For Mg2PbSbBr3 (P4/mmm), I want the pressure that puts the volume per atom at 27.95 Å³, within 0.06 Å³. The runs use LDA in VASP. I could only run the calculations at 0, 0.5, 1 and 2 GPa.

I start at 1 GPa, which gives 27.65 Å³. Because pressure lowers the volume per atom and the current value is too low, the next setting to try is 0.5 GPa. It gives 27.96 Å³. This result is within the tolerance, which ends the search after two runs. An interpolation between runs puts exactly 27.95 Å³ at about 0.516 GPa.